This search targets a band gap of 4.00 eV, within 0.10 eV, among 11 crystals that contain antimony. Each candidate is calculated separately with PBE0@PBE in GPAW. All structures had been relaxed with PBEsol prior to these calculations.

For all candidates, the mean atomic mass is available beforehand:

| candidate | mean atomic mass (u) |
|---|---|
| InBSbP (P3m1) | 69.59 |
| Al3Ga2InSb6 (Pm) | 88.81 |
| Al2InSb3 (P3m1) | 89.01 |
| GaAlSb2 (R3m) | 85.06 |
| MgSiSb2 (I-42d) | 73.98 |
| LiSbBr2F2 (Pmn2_1) | 54.42 |
| TaSbO4 (Pmn2_1) | 61.12 |
| Al5GaSb6 (Pm) | 77.93 |
| Al4BSbAs4 (Imm2) | 54.02 |
| Cs3Sb2Cl9 (P321) | 68.66 |
| AlGaSbP (R3m) | 62.36 |

Prior data on crystals that contain antimony link a higher mean atomic mass with a smaller band gap in most cases. This relation directs the search. We start with AlGaSbP, which gives 1.62 eV. Since the value lies below the target, we choose LiSbBr2F2, a crystal with a lower mean atomic mass (54.42 u). It returns 4.54 eV. To lower the result, the search moves to a higher mean atomic mass with TaSbO4 (61.12 u), which gives 3.96 eV. No further candidates need to be examined, since this crystal meets the tolerance.